**Picking a crystal with a set lattice parameter a from crystals with the Heusler structure**

To find a crystal among 12 crystals with the Heusler structure with a lattice parameter a of 5.91 Å (within 0.03 Å), I calculated candidates one at a time using PET-OMat-S in UPET.

Already known for every crystal is the mean atomic mass, given in the table below.

```
candidate,mean atomic mass (u)
LiRh2As,71.92
InAg2Au,131.88
LiCu2Ge,51.67
VCo2Ge,60.36
CoAg2Sb,99.11
Li2BSb,36.61
VFe2Sn,70.34
MnAlGa2,55.34
Co2AgSn,86.11
CrCo2Si,49.49
FeOs2Sn,138.75
MnAlPd2,73.69
```

The choice is guided by a trend seen in earlier results for crystals with the Heusler structure: a higher mean atomic mass mostly goes with a larger lattice parameter a.

For InAg2Au, the first candidate, the calculation gives 6.71 Å. To bring the value down, LiCu2Ge is next, as its mean atomic mass is lower (51.67 u). The result is 5.89 Å. This crystal matches 5.91 Å within tolerance, which ends the search.